Searching among crystals of space group Pmmm for a chosen longitudinal speed of sound

Our question is which of 13 crystals of space group Pmmm has a longitudinal speed of sound of 3.07 km/s, allowing a tolerance of 0.09 km/s. We calculate the longitudinal speed of sound with MACE-MPA-0 in MACE, one candidate after another.

The table below lists the mean nearest-neighbour distance of all candidates, taken from calculations done earlier.

| candidate | mean nearest-neighbour distance (Å) |
|---|---|
| TaNbAl12Mo2 | 2.653 |
| HfGeSn2O8 | 2.025 |
| Fe3Ni8Pt | 2.511 |
| Sn2Pb2Te3Se | 3.169 |
| MnFeCo5Pt | 2.493 |
| Al6Cu5Ag | 2.621 |
| CdCoO2 | 2.173 |
| MgZnCu2O4 | 2.122 |
| Ni5Cu4Pd3Sn4 | 2.689 |
| CoNiW2 | 2.640 |
| MnPdPtRu | 2.738 |
| Ca3SnSe4 | 2.983 |
| TiNbAl2Co2Pt2 | 2.617 |

For crystals of space group Pmmm, earlier results suggest that a larger mean nearest-neighbour distance usually goes together with a lower longitudinal speed of sound. This gives us a useful hint about which candidate to try next. Our first choice is Al6Cu5Ag. Its longitudinal speed of sound turns out to be 4.89 km/s. The result is too high. Following our rule, we turn to Sn2Pb2Te3Se, which has a larger mean nearest-neighbour distance of 3.169 Å, and obtain 3.07 km/s. This crystal therefore meets the target of 3.07 km/s within the tolerance, and the search stops after two runs.